Task: find the strain along [100] under uniaxial stress at which the Fermi velocity of Al3Cu (C2/m) reaches 11.03 ×10⁵ m/s, within 0.02 ×10⁵ m/s. Calculations with PBEsol in the unnamed code answer this. The available settings are -1.2, 0, +1.2 and +2.4 %, and nothing in between can be run.

Run one: 0 %, giving 10.98 ×10⁵ m/s.

That is too low. One run cannot show which way to go, so a second one follows at -1.2 %. It gives 11.10 ×10⁵ m/s.

Between -1.2 % and 0 %, two neighbouring settings, the result passes 11.03 ×10⁵ m/s. Neither is close enough. 0 % is nearest, with 10.98 ×10⁵ m/s. By a straight line, the target would be reached at about -0.5 %.